We search 11 crystals that contain gallium for a mean nearest-neighbour distance of 2.4110 Å within 0.0020 Å. The mean nearest-neighbour distance of each candidate is calculated separately with GFN1-xTB in tblite. Below, each candidate is listed with its known mean atomic mass.

```
candidate	mean atomic mass (u)
Al6GaAs6P (Imm2)	50.87
AlGa3SbP3 (R3m)	56.35
Al3Ga3As4P2 (Pmn2_1)	54.31
AlGaAsP (C2)	50.65
Ga4SbAs3 (Cmc2_1)	78.18
Ga2InP3 (P3m1)	57.86
Al2Ga3InAs6 (P3m1)	68.96
AlGa2InP4 (Aem2)	50.64
Ga3InAs2P2 (Pm)	66.97
Al3Ga2As2P3 (Cm)	46.32
Al2Ga4As5P (C222)	61.54
```

For crystals that contain gallium, earlier results link the mean atomic mass to the mean nearest-neighbour distance. Those with a higher mean atomic mass mostly have a larger mean nearest-neighbour distance. The search makes use of this trend.

For Al2Ga4As5P, the first candidate, the mean nearest-neighbour distance is 2.4390 Å. The result is above the target. A lower mean atomic mass is chosen next: Al3Ga3As4P2, with 54.31 u, which gives 2.4110 Å. This crystal is the one that was sought. Its value matches the target of 2.4110 Å within the tolerance.